Selecting from crystals that contain hafnium for a required formation energy

Among 12 crystals that contain hafnium, we search for one whose formation energy is -1.9515 eV/atom within 0.0900 eV/atom. The candidates are calculated one by one with PBEsol, using Quantum ESPRESSO. We start from results that are already available. Earlier calculations give the following values of mean nearest-neighbour distance for the candidates.

\begin{tabular}{lr}
\hline
candidate & mean nearest-neighbour distance (Å) \\
\hline
NaHfTiBiO6 (F-43m) & 2.11 \\
CaZrHfPbO6 (I-4) & 2.16 \\
Zr2HfTi3N6 (C2/m) & 2.18 \\
ZrHfTi2Si4 (Pmmm) & 2.63 \\
CaHf4Zn2SnO12 (Immm) & 2.09 \\
Hf3NbN4 (Pmmm) & 2.22 \\
Zr2Hf2C3N (R-3m) & 2.29 \\
HfTaC2 (P4/nmm) & 2.22 \\
HfMo2SiO8 (I-4) & 1.85 \\
Hf2CoPd (Heusler) & 2.77 \\
Hf5C2N3 (R-3m) & 2.26 \\
Hf2HC (R-3m) & 2.27 \\
\hline
\end{tabular}

Among crystals that contain hafnium, a larger mean nearest-neighbour distance mostly goes with a higher formation energy, according to earlier results. This guided which candidate to try next.

The first candidate is HfMo2SiO8, and its formation energy comes out as -2.4045 eV/atom. To bring the value up, we take CaHf4Zn2SnO12, which has a larger mean nearest-neighbour distance (2.09 Å). This gives -2.8336 eV/atom. Here the result for CaHf4Zn2SnO12 went against the trend in mean nearest-neighbour distance, moving away from the target. We take this into account and continue. Since the value is too low, the next choice is Zr2Hf2C3N, with a larger mean nearest-neighbour distance of 2.29 Å. Its result is -1.2537 eV/atom. Since the value is too high, the next choice is NaHfTiBiO6, with a smaller mean nearest-neighbour distance of 2.11 Å. Its result is -2.4895 eV/atom. A linear estimate from the last two results gives a mean nearest-neighbour distance of about 2.19 Å. The closest remaining candidate is Zr2HfTi3N6, at 2.18 Å. It gives -1.9202 eV/atom. This crystal therefore meets the requirement, which completes the search after five runs.